The question is at which strain along [001] under uniaxial stress the mean nearest-neighbour distance of Ta3Nb2VAs3P3 (C2) reaches 2.5178 Å, within 0.0006 Å. This can be answered with calculations using PBEsol in VASP. The set of settings is fixed at 0, +1.5, +3 and +4.5 %, and runs outside that set are not possible.

A first run at 0 % comes out at 2.5050 Å. So far the result is too low, and because stretching a crystal usually moves its atoms apart, the search moves to +1.5 %. That run gives 2.5121 Å.

Fitting a straight line to the last two runs gives roughly +2.7 %. Taking the nearest available setting, +3 %, the result is 2.5166 Å. That moved in the right direction but not far enough. Going further, to +4.5 %, gives 2.5194 Å. No setting hits the target. The target of 2.5178 Å lies between the results for +3 % and +4.5 %, which are neighbouring settings, but neither result is within tolerance. The closest is +3 %, with 2.5166 Å. A straight line between the two results reaches the target at about +3.6 %.